We want the biaxial strain in the (0001) plane at which NiO2 (P-3m1) has a band gap of 0.72 eV, within 0.01 eV. To find it, runs are made with LDA in FLEUR. All structures had first been relaxed with PBE+D3(BJ), and the calculations were then done on them. Calculations can be run only at the following settings: -1, -0.5, 0, +0.5 and +1 %.

At 0 %, the starting point, the result is 0.67 eV. The result falls short of the target, but it does not tell us which way to go. A second run at +1 % gives 0.63 eV.

A linear estimate from the last two runs puts the target at roughly −1.25 %. We therefore run at −1 %, the closest available setting, and obtain 0.72 eV. The result falls within the tolerance, so no further runs are needed. In all, three runs were made.

For reference, the runs are gathered below in the sequence in which they were performed.

```
strain (%),band gap (eV)
0,0.67
1,0.63
-1,0.72
```